**Maximum atomic spin moment of NbFePb2O6 (P4/mmm) as a function of biaxial strain in the (001) plane, and where it meets the target**

Using r2SCAN in VASP, I looked for the biaxial strain in the (001) plane that brings the maximum atomic spin moment of NbFePb2O6 (P4/mmm) to 3.998 μB, to within 0.006 μB. Keep in mind that we can run it at -1.6, -0.8, 0, +0.8 and +1.6 %, and at no other setting.

The first run, at 0 %, gave 4.073 μB.
This is above the target, but a single run doesn't show which way to move. A second run at -1.6 % gave 4.001 μB.
That meets the target within the tolerance, so there was no need to go further. In all, the search used two runs.